At which share of S replaced by Te does the band gap of Mg2SeS (R-3m) reach 1.40 eV, within 0.08 eV? We answer this with mBJ calculations in VASP. Keep in mind that the structures were not relaxed with the same method: the relaxation was done with PBEsol. Only 0, 25, 50, 75 and 100 % can be chosen as settings for a run.

We start at 100 % and obtain 1.23 eV. The first run used a setting at one end of the range, and its value came out too low. That leaves only settings on one side, so the next run uses 75 %, which gives 1.42 eV. With this, we are within the tolerance of the target, and no further runs are needed. Interpolated between the runs, exactly 1.40 eV corresponds to about 77.6 %.